What share of Na replaced by K puts the mean nearest-neighbour distance of Na3SbS4 (I-43m) at 2.69 Å? Within 0.01 Å is good enough. We try settings one by one with SevenNet-l3i5 in SevenNet. Runs are possible at 0, 33.3, 66.7 and 100 %. That's the full list.

At 66.7 %, the result is 2.66 Å. That's our starting point. That's too low. One run doesn't tell us which way to go. So we try 0 % next. It gives 2.59 Å.

A linear estimate from the last two runs says about 95 %. Closest available is 100 %. It gives 2.69 Å. This one is within the tolerance. So we are finished. It took three runs.